# Tuning the maximum zone-centre phonon frequency without LO shift of ScInN2 (P4/mmm) by strain along [110] under uniaxial stress

At which strain along [110] under uniaxial stress does the maximum zone-centre phonon frequency without LO shift of ScInN2 (P4/mmm) come to 528.4 cm⁻¹, within 0.4 cm⁻¹? The question is addressed by calculations with r2SCAN, carried out in VASP. Runs can be carried out at -1, -0.5, 0, +0.5 and +1 %, and at no other settings.

The first run, at 0 %, gives 526.4 cm⁻¹. The value is too low. Since one run alone does not indicate the direction, a second calculation follows at -0.5 %, yielding 524.2 cm⁻¹. The last two runs, joined by a straight line, point to roughly +0.45 %. Since +0.5 % is the nearest setting available, it is calculated next and gives 528.4 cm⁻¹. With this value inside the tolerance, no further runs are needed.

The following table collects every run described in this article, arranged in the sequence in which it was performed.

| strain (%) | max. phonon at Γ, no LO shift (cm⁻¹) |
|---|---|
| 0 | 526.4 |
| -0.5 | 524.2 |
| 0.5 | 528.4 |